### Tuning the volume per atom of AuSn (NiAs type) by strain along [1-100] under uniaxial stress

The question is which strain along [1-100] under uniaxial stress brings the volume per atom of AuSn (NiAs type) to 22.558 Å³, within 0.007 Å³. Each run uses PBEsol in VASP 6.6.1. Available settings for runs: 0, +1, +2 and +3 %, and none in between.

At 0 %, the result is 22.515 Å³.

The value so far is too low. Since stretching a crystal usually gives it more volume, the next run uses +1 %, which gives 22.562 Å³.

That meets the target of 22.558 Å³ within tolerance. The search stops here, after two runs.

Interpolation between the runs gives about +0.91 % for exactly 22.558 Å³.